**Re (hcp): adjusting biaxial strain in the (0001) plane to reach a prescribed volume per atom**

The question addressed is which biaxial strain in the (0001) plane brings the volume per atom of Re (hcp) to 14.557 Å³, within 0.050 Å³. Answers are obtained from r2SCAN calculations carried out in the unnamed code. Within this study, a crystal can be evaluated at -2.4, -1.2, 0, +1.2 and +2.4 % only.

The initial setting is 0 %. This gives 14.698 Å³. The result up to this point is too high. Given that stretching a crystal usually gives it more volume, the setting -1.2 % is examined next. It gives 14.448 Å³. The adjacent settings -1.2 % and 0 % enclose the target of 14.557 Å³ between their results, and no further setting lies between them. Neither result is within the tolerance. The closest result is that of -1.2 %, 14.448 Å³, and a straight line between the two reaches the target near -0.7 %.